Among 11 crystals of space group Pmm2 that contain gold, we look for one whose shear modulus is 56.54 GPa, allowing 0.80 GPa. Each candidate's shear modulus is calculated in turn using EAM in LAMMPS 22 Jul 2025. The following table gives the mean nearest-neighbour distance of every candidate, as found in earlier calculations.

| candidate | mean nearest-neighbour distance (Å) |
|---|---|
| Fe2Ni2AuPt3 | 2.58 |
| Ag7Au | 2.86 |
| AgAuPt2 | 2.75 |
| FeCoAu | 2.57 |
| Cu4AuPd3 | 2.64 |
| Ag2AuPd | 2.81 |
| Cu2AgAu | 2.70 |
| Ni2AgAu | 2.68 |
| FeCo2Ni4Au | 2.51 |
| CoAgAu2 | 2.75 |
| AgAuPd2 | 2.79 |

To decide which candidate to try, we rely on earlier results for crystals of space group Pmm2 that contain gold, in which those with a larger mean nearest-neighbour distance mostly have a lower shear modulus.

Beginning with FeCoAu, we find a shear modulus of 43.69 GPa.

Since the result is below the target, we turn to a crystal with a smaller mean nearest-neighbour distance, namely FeCo2Ni4Au (2.51 Å). It gives 56.15 GPa.

The search is thus finished after two runs, since this crystal is the one we set out to find.